Calculations with PBE, performed in VASP for one candidate at a time, are used to find which of 12 crystals that contain nitrogen has a volume per atom of 17.60 Å³ to within 0.30 Å³. The following table gives the known mean atomic mass for every candidate.

| candidate | structure | mean atomic mass (u) |
|---|---|---|
| YPtC2N2 | Immm | 56 |
| B3N2 | P-6m2 | 12 |
| Sc3B2N | P4mm | 28 |
| Ge3AsN | Pm-3m | 61 |
| SiN2 | P6_3/mmc | 19 |
| ScAl3N4 | Cm | 23 |
| Ge2N | Cmmm | 53 |
| Au2SiSbN3 | R32 | 84 |
| GdN | Fmm2 | 86 |
| Ti3SiN | Pm-3m | 37 |
| Si6N | R-3 | 26 |
| Al5N | P-62m | 25 |

For crystals that contain nitrogen, earlier results indicate that the volume per atom is mostly larger where the mean atomic mass is higher. This trend is used to choose the next candidate. The first calculation, for Si6N, gives 12.87 Å³. This is too low, so a crystal with a higher mean atomic mass is taken next. The choice is YPtC2N2, with a mean atomic mass of 56 u, and it gives 16.51 Å³. A linear estimate from the two latest results gives a mean atomic mass of approximately 65 u. Of the candidates not yet calculated, Ge3AsN lies nearest at 61 u, and it yields 17.65 Å³. This result matches the target within the tolerance, so the crystal is the one being looked for. The search required three runs.